The aim here is to find, among 11 crystals that contain zinc, one with a longitudinal speed of sound of 3.4 km/s to within 0.1 km/s. Each candidate is calculated in turn using PBE in VASP.

From earlier calculations, we have the following values of volume per atom for the candidates.

```
candidate       structure  volume per atom (Å³)
LaZnSbO            P4/nmm                 21.74
Mg3ZnO4            P4/mmm                  9.75
Zn4BeSe5            I-4m2                 22.28
ZnCdHgS3               Cm                 24.22
Zn3CdTe2Se2          Fmm2                 27.99
Zn3CdTe2Se2          Cmm2                 28.01
ZnS                P6_3mc                 20.19
ZnCd3Te2Se2          Cmm2                 31.22
Zn2Pt        antifluorite                 17.79
ZnPd               P4/mmm                 14.47
ZnAlGaSe4             I-4                 24.97
```

Among crystals that contain zinc, earlier results indicate that the volume per atom and the longitudinal speed of sound tend to move in opposite directions. This is used to guide the choice. First up is ZnCdHgS3, which gives 3.9 km/s. That is too high, so we turn to a crystal with a larger volume per atom: Zn3CdTe2Se2 (Cmm2), whose volume per atom is 28.01 Å³. It gives 3.7 km/s. Too high, so a larger volume per atom is called for. The next choice is ZnCd3Te2Se2, at 31.22 Å³, and it yields 3.4 km/s. This crystal fits the target of 3.4 km/s, which ends the search.